Target volume per atom of Ca3SbP (Pmm2) and the corresponding biaxial strain in the (010) plane

The aim is to establish, by PET-MAD-S 1.6 calculations in UPET 0.3.1, the biaxial strain in the (010) plane at which the volume per atom of Ca3SbP (Pmm2) equals 34.07 Å³ to within 0.06 Å³. The settings that can be calculated are -2.25, -1.5, -0.75 and 0 %. Values in between cannot be run.

We began at -2.25 %, which gives 33.37 Å³. Because stretching a crystal usually gives it more volume, a value that is too low points towards -1.5 %. That setting is run next and yields 33.73 Å³. The last two runs, joined by a straight line, point to about -0.79 %. The run at -0.75 %, the nearest available, gives 34.08 Å³. This is within tolerance of the target, so the search ends after three runs.